**Which crystal to pick among films with (10-10) faces for a target surface energy**

This entry follows a search among 13 films with (10-10) faces for a surface energy of 1.09 J/m², to within 0.09 J/m². Each candidate was calculated in turn with PET-OMat-S in UPET 0.3.1.

The table lists the mean nearest-neighbour distance of the candidates, as obtained in earlier calculations.

| candidate | crystal structure | film | mean nearest-neighbour distance (Å) |
|---|---|---|---|
| HfTi2N3(10-10) | P-3m1 | 5.3 Å | 1.966 |
| FeNi(10-10) | R-3m | 5.8 Å | 2.443 |
| TiPdGe(10-10) | P-62m | 9.6 Å | 2.558 |
| AgPtBi2(10-10) | P-3m1 | 3.8 Å | 2.796 |
| Co(10-10) | P6_3/mmc | 6.5 Å | 2.439 |
| AlP(10-10) | wurtzite | 13.5 Å | 2.347 |
| CoSn(10-10) | P6/mmm | 16.6 Å | 2.576 |
| K5AuSb2(10-10) | R-3m | 6.9 Å | 3.124 |
| TaNb2C3(10-10) | P-3m1 | 5.4 Å | 2.073 |
| ZnCo(10-10) | P6/mmm | 7.1 Å | 2.439 |
| NiPd(10-10) | R-3m | 6.2 Å | 2.496 |
| LiNbS2(10-10) | P6_3/mmc | 8.7 Å | 2.467 |
| AlCo(10-10) | R-3m | 5.4 Å | 2.389 |

Within films with (10-10) faces, the mean nearest-neighbour distance and the surface energy have mostly moved in opposite directions in earlier results: a larger mean nearest-neighbour distance, a lower surface energy. That helps decide where to look. The search begins with ZnCo(10-10), which gives 1.26 J/m². Since the value is too high, the next candidate should have a larger mean nearest-neighbour distance. That is NiPd(10-10), at 2.496 Å, and it yields 1.66 J/m². The result for NiPd(10-10) moved away from the target, against the rule of thumb, so the mean nearest-neighbour distance is not all that matters. The search continues. Since the value is too high, the next candidate should have a larger mean nearest-neighbour distance. That is AgPtBi2(10-10), at 2.796 Å, and it yields 0.42 J/m². A linear estimate from the last two results points to a mean nearest-neighbour distance near 2.634 Å. The closest remaining candidate is CoSn(10-10), at 2.576 Å, which yields 1.10 J/m². That settles it. This crystal is the one looked for, after four runs in total.